Finding the strain along [001] under uniaxial stress that gives InBSb2 (P-4m2) a chosen density

Here the strain along [001] under uniaxial stress serves as the setting to be tuned. The goal is a density of 5.87 g/cm³ for InBSb2 (P-4m2), within 0.01 g/cm³, as calculated with r2SCAN in VASP 6.6.1. Each calculation must use one of the settings -1.5, 0, +1.5 and +3 %. Settings outside this list are not available.

The first run, at 0 %, gives 5.90 g/cm³.

It is known that stretching a crystal usually lowers its density. With the current value too high, this fixes the side on which the next setting lies. The run at +3 % gave 5.84 g/cm³.

Following a straight line through the two latest results, the target should lie near +1.5 %. The run is made at +1.5 % and yields 5.87 g/cm³.

With this result, the target of 5.87 g/cm³ is met within the tolerance. The search is complete.

For reference, the following table gathers the runs in their original order.

```
strain (%)	density (g/cm³)
0	5.90
3	5.84
1.5	5.87
```